Goal: find the biaxial strain in the (001) plane at which MnSiO4 (Cmmm) has a density of 4.53 g/cm³, give or take 0.01 g/cm³. Method: SevenNet-0 in SevenNet. Calculations were possible at -0.5, 0, +0.5 and +1 %, and at no other settings.

Starting at +0.5 % gives 4.56 g/cm³.

Stretching a crystal usually lowers its density. Given that the value is too high, +1 % is the sensible next setting, and it gives 4.53 g/cm³. So +1 % it is, with 4.53 g/cm³, close enough to 4.53 g/cm³. That took two runs.